For TiRuS4 (Cmmm), the density depends on the pressure. Runs with PET-OMat-S in UPET 0.3.1 find the pressure that gives 4.095 g/cm³, within 0.020 g/cm³. Calculations can be done at 0, 2.5, 5, 7.5 and 10 GPa and at no other setting.

The search starts at 10 GPa. The result is 4.459 g/cm³. The value so far is too high. Since pressure raises the density, the next setting is 5 GPa. It gives 4.296 g/cm³. The last two runs define a straight line. It meets the target near −1.2 GPa. The closest setting is 0 GPa, which gives 4.103 g/cm³. This is close enough. The search stops.